## Adjusting the share of Si replaced by Al to set the lattice parameter c of Si2GeC (Pmn2_1)

The question here is which share of Si replaced by Al brings the lattice parameter c of Si2GeC (Pmn2_1) to 4.974 Å within 0.010 Å, and we address it with PBEsol in GPAW 26.7.0. Runs were possible at 0, 6.25, 12.5 and 25 % and at no other settings, which limits the question to these points.

At 0 %, the initial run gives 4.875 Å. With the first run at a limit of the range and its value too low, the search could move in one direction only. It turned next to 6.25 %, and the result was 4.937 Å.

A linear estimate from the last two runs points to about 10.0 %, so we run at 12.5 %, the closest available setting, and obtain 5.007 Å. Between 6.25 % and 12.5 %, two neighbouring settings, the result crosses 4.974 Å, but neither value is close enough to count. The best available is 12.5 %, which gives 5.007 Å. Interpolating linearly between the two suggests that the target would be met at about 9.6 %.